### CaMg2As2 (P-3m1): adjusting biaxial strain in the (0001) plane to reach a target minimum direct gap

The aim is to find the biaxial strain in the (0001) plane at which CaMg2As2 (P-3m1) has a minimum direct gap of 1.51 eV, to within 0.02 eV. The runs use WC in FLEUR MaX-R8.1. Structural relaxation was done beforehand, with PBEsol. Only the settings -0.8, 0, +0.8 and +1.6 % are available, so the search is limited to these values.

Run one is at -0.8 %. It gives 1.68 eV. The value from the first run, made at the extreme setting, is too high. With only one direction left, we take +0.8 % next. The result is 1.46 eV. With -0.8 % and +0.8 % on either side of the target, we try 0 % in between and get 1.57 eV. Between the neighbouring settings 0 % and +0.8 % lies the target of 1.51 eV, and neither result is within the tolerance. The nearest is +0.8 %, at 1.46 eV. Linear interpolation between the two results places the target at roughly +0.44 %.